To find the shear strain between [1-100] and [0001] that brings the maximum zone-centre phonon frequency without LO shift of GaN (wurtzite) to 652.5 cm⁻¹ (within 0.8 cm⁻¹), a series of PET-OMat-S calculations was run in UPET. Runs are available only at 0, +1.5, +3 and +4.5 %.

First, at 0 %: 669.2 cm⁻¹. Too high at the extreme setting means every candidate left lies on one side of it. The next run uses +3 % and returns 657.0 cm⁻¹. Drawing a straight line through the last two results puts the target near +4.1 %. At +4.5 %, the nearest setting available, the result is 652.4 cm⁻¹. Since this is within tolerance, the search ends after three runs.